The aim here is to find the strain along [010] under uniaxial stress that gives BaSrTi2O6 (Amm2) a mean nearest-neighbour distance of 2.0586 Å, within 0.0020 Å. All runs use PBE, in VASP 6.6.1. The available runs are limited to -1.5, 0, +1.5 and +3 %.

Starting at 0 %, the value is 2.0742 Å. So far the value is too high. It is known that stretching a crystal usually moves its atoms apart. The search therefore moves to -1.5 %, which gives 2.0584 Å. The result is close enough to the target. The search took two runs. By interpolation between the runs, 2.0586 Å itself would lie at about -1.48 %.